### Worked exercise: finding the biaxial strain in the (001) plane that gives Hf2Nb2CrN5 (I4/mmm) a chosen maximum atomic spin moment

We want the biaxial strain in the (001) plane at which Hf2Nb2CrN5 (I4/mmm) has a maximum atomic spin moment of 2.87 μB. A deviation of up to 0.01 μB is acceptable. The calculations use r2SCAN in VASP. All crystal structures had been optimized with PBEsol before the calculations. Only the settings -2.4, -1.2, 0, +1.2 and +2.4 % are available for the calculations.

Start with a run at 0 %. This gives 2.99 μB.

The value exceeds the target. We do not yet know the direction of change, so a second run is made at +2.4 %. The result is 3.04 μB.

The last step went the wrong way. We therefore try -2.4 %, on the other side. This gives 2.87 μB.

That is close enough to 2.87 μB. No further run is needed.